### Finding the strain along [001] under uniaxial stress that gives Al3InAs4 (P-43m) the wanted volume per atom

Our question is this: which strain along [001] under uniaxial stress brings the volume per atom of Al3InAs4 (P-43m) to 25.09 Å³, to within 0.01 Å³? To find out, we run calculations with PBE in VASP. For this question, the runs are limited to 0, +0.75, +1.5 and +2.25 %. Other settings cannot be computed here.

The calculation at +0.75 % comes first and gives 24.95 Å³.
The value so far is too low. Since stretching a crystal usually gives it more volume, the next run uses +2.25 %, and it gives 25.09 Å³.
Good, that lies within the tolerance of the target value. The search ends here.